We ask what pressure brings the band gap of K2Te (antifluorite) to 2.661 eV, allowing a deviation of 0.030 eV. The answer is sought through calculations with PBE+D4 in CP2K. At our disposal are runs at the settings 0, 1.5, 3 and 4.5 GPa and at no others, and it is within this set that the answer has to be found.

The first run, at 0 GPa, gives 2.129 eV. The search began at an end of the available settings, where the result proved too low. With every remaining option on the opposite side, the natural next step was 3 GPa, and it produced 2.520 eV.

Drawing a straight line through the last two points, one expects the target near 4.1 GPa. The run at 4.5 GPa, the nearest setting to this, yields 2.647 eV. This lies within the tolerance, and the search ends here.